Determination of the thickness of a film with (001) faces that sets the density of states near the Fermi level of ZrHf2C3 (Immm)

For ZrHf2C3 (Immm), the thickness of a film with (001) faces is varied until the density of states near the Fermi level equals 0.329 states/eV per atom within 0.010 states/eV per atom. Each run uses PBEsol in VASP. For this search, runs are limited to 4.9, 9.8, 14.7 and 19.6 Å.

Run 1 is made at 19.6 Å. Result: 0.279 states/eV per atom.

Because the starting setting lies at the edge of the range and its result is too low, the remaining settings all lie on one side. Of these, 9.8 Å is run next and yields 0.330 states/eV per atom.

This is within the tolerance of the target, and the search stops after two runs.